Aim: find the share of In replaced by Al at which GaIn3AsP3 (Cm) has a formation energy of -0.348 eV/atom, within 0.010 eV/atom. Method: PBE, run in VASP. The choice is restricted to 0, 33.3, 66.7 and 100 %.

First run at 100 %: the result is -0.536 eV/atom. The first run used the setting at one end of the range, and its value was too low. Only settings on one side remain, so 33.3 % is next. It gives -0.345 eV/atom. The result is within the tolerance. The search is complete after two runs. Between the runs, an interpolation puts exactly -0.348 eV/atom at about 34.3 %.